This search covers 15 crystals that contain selenium. The target linear thermal expansion coefficient at 300 K is 24.41 ×10⁻⁶/K, within 0.80 ×10⁻⁶/K. Candidates are calculated one after the other with PET-OMAD-S in UPET.

The candidates and their bulk modulus, as known from earlier calculations, are as follows.

| candidate | structure | bulk modulus (GPa) |
|---|---|---|
| Sc4Se3S | Pm-3m | 92.62 |
| Sr4SeS3 | Pm-3m | 48.33 |
| MgZn2Se3 | I-4m2 | 55.97 |
| Zn2SeS | P-4m2 | 69.32 |
| K8Te3Se | Pm-3m | 14.82 |
| FeSeS | Pmn2_1 | 144.97 |
| Zn3BeSe4 | P-43m | 64.90 |
| Sr4Se3S | Pm-3m | 47.75 |
| Cu2HgSiSe4 | I-42m | 66.87 |
| Zn4Se3S | P-4m2 | 65.18 |
| Mg3ZnSe4 | P-43m | 49.39 |
| Li4SeS | P4/mmm | 37.67 |
| Rb6TeSe2 | Immm | 13.77 |
| CdPb2SeS2 | P-3m1 | 59.31 |
| BaSe3 | P-42_1m | 34.53 |

Earlier data on crystals that contain selenium: bulk modulus and linear thermal expansion coefficient at 300 K mostly move in opposite directions. So a higher bulk modulus points to a smaller linear thermal expansion coefficient at 300 K. This guides the selection.

Zn3BeSe4 is calculated first. The linear thermal expansion coefficient at 300 K is 7.79 ×10⁻⁶/K. Too low. So the next candidate has a lower bulk modulus. This is Rb6TeSe2, at 13.77 GPa. Result: 27.24 ×10⁻⁶/K. A straight line through the last two results puts the target at a bulk modulus of about 21.21 GPa. Closest among those left is K8Te3Se (14.82 GPa), which gives 26.24 ×10⁻⁶/K. The result is too high. Next is a crystal with a higher bulk modulus: BaSe3, with 34.53 GPa. It gives 24.01 ×10⁻⁶/K. This is the crystal we were looking for. No further candidate is needed.